To find the strain along [100] under uniaxial stress that brings the volume per atom of VNi2 (Immm) to 10.975 Å³ (tolerance 0.007 Å³), we ran a series of PET-OMAD-S calculations in UPET. Only the settings 0, +1.5, +3 and +4.5 % are accessible in the present set of runs.

A first calculation at +3 % results in 11.082 Å³.

At this stage the result was too high. It is known that stretching a crystal usually gives it more volume, so 0 % was chosen next, giving 10.979 Å³.

With 10.979 Å³ at 0 %, the search ends after two runs.